To find a crystal among 11 crystals of four elements with a band gap of 3.79 eV, within 0.10 eV, the candidates were calculated one by one with PBEsol, using Quantum ESPRESSO.

Earlier calculations had provided the mean nearest-neighbour distance for every candidate. These values are given in the following table.

```
candidate    structure  mean nearest-neighbour distance (Å)
CaZrCd4Sb4        P2/m                                 2.92
Ca12As3PN4          Pm                                 2.50
GaIn3Sb2As2         Cm                                 2.60
Ga3InSb3As        P3m1                                 2.60
AlGaIn4Sb6        P3m1                                 2.74
ScAlInN3          Imm2                                 2.12
Ba2MnMoO6        Fm-3m                                 2.14
CaMoPb2O6        Fm-3m                                 2.14
Sc2TaNbO8           P2                                 1.95
CaTaSbO6         F-43m                                 2.05
YBi2ClO4        P4/mmm                                 2.38
```

Earlier results for crystals of four elements showed that those with a larger mean nearest-neighbour distance mostly had a smaller band gap, and this guided the choice of candidates.

The first candidate was AlGaIn4Sb6, whose band gap came out as 0.00 eV.

To bring the value up, the search moved to a smaller mean nearest-neighbour distance: CaTaSbO6, with 2.05 Å, gave 3.15 eV.

This was too low, so a crystal with a smaller mean nearest-neighbour distance was tried next: Sc2TaNbO8, with a mean nearest-neighbour distance of 1.95 Å. It gave 3.72 eV.

This crystal met the target within the tolerance, which concluded the search after three runs.